The question here is at which biaxial strain in the (111) plane the density of Pt (fcc) reaches 21.77 g/cm³, within 0.03 g/cm³. We answer it with PET-OMAD-S calculations in UPET 0.3.1. The calculations are restricted to the following settings: -1.2, 0, +1.2 and +2.4 %.

The first run, at 0 %, gives 21.60 g/cm³. Because stretching a crystal usually lowers its density, a result that is too low tells us which side of the range to try next. We therefore choose -1.2 % and obtain 21.77 g/cm³. The search is therefore complete after two runs.